# Matching a desired minimum direct gap within a set of crystals that contain caesium

Among 11 crystals that contain caesium, I looked for one with a minimum direct gap of 2.5 eV within 0.1 eV, calculating the minimum direct gap with PBE in GPAW for one candidate at a time.

The volume per atom of every candidate is known from earlier calculations and is given in the following table.

```
candidate     structure  volume per atom (Å³)
Cs2TaNbO6         Fm-3m                  14.2
Cs2CaZnBr6        Fm-3m                  34.4
Cs3Sb             Fm-3m                  50.9
CsRbCl8              Pc                  34.1
Cs2LiLaBr6        Fm-3m                  37.4
CsPbBr2Cl        P4/mmm                  41.3
Cs2ScInF6         Fm-3m                  21.2
Cs2PbO3          Cmc2_1                  23.6
Cs2CdSnI6          P4/m                  46.2
Cs2GaTlF6         Fm-3m                  20.4
Cs2Pb2Br3Cl3      P-4m2                  40.5
```

Within crystals that contain caesium, earlier calculations show that the minimum direct gap mostly moves against the volume per atom, such that a larger volume per atom means a smaller minimum direct gap. The search followed this trend.

I began with Cs2Pb2Br3Cl3 and found a minimum direct gap of 1.9 eV. The value falls short of the target. I therefore chose a candidate with a smaller volume per atom, namely Cs2CaZnBr6 (34.4 Å³), and obtained 2.5 eV. This matches the target of 2.5 eV within the tolerance, so the search ended here after two runs.